A search over the biaxial strain in the (001) plane for a chosen band gap of Sr3ZrTi2O9 (P4/mmm)

At which biaxial strain in the (001) plane does the band gap of Sr3ZrTi2O9 (P4/mmm) reach 1.813 eV, within 0.006 eV? We answer this with a series of PBE calculations in Quantum ESPRESSO. Runs were possible at -3, -1.5, 0, +1.5 and +3 % and at no other settings, which limits the question to these points.

The search opens with a run at +3 %, which gives 1.721 eV.

With the first run at a limit of the range and its value too low, the search could move in one direction only. It turned next to +1.5 %, and the result was 1.777 eV.

A linear estimate from the last two runs points to about +0.5 %, so we run at 0 %, the closest available setting, and obtain 1.813 eV.

This lies within the tolerance, so the search ends here.